The aim here is to find the pressure at which the lattice parameter c of Al3Ni2 (P-3m1) reaches 4.8998 Å, to within 0.0040 Å. This was done with calculations using EAM in LAMMPS 22 Jul 2025. In practice, runs were possible at the following settings and no others: 0, 2, 4 and 6 GPa.

Starting at 2 GPa gives a value of 4.8728 Å. It is known that pressure usually shortens the lattice parameters. As the result up to this point was too low, this pointed towards 0 GPa, which gave 4.8986 Å. This is within the tolerance, so the search ended here.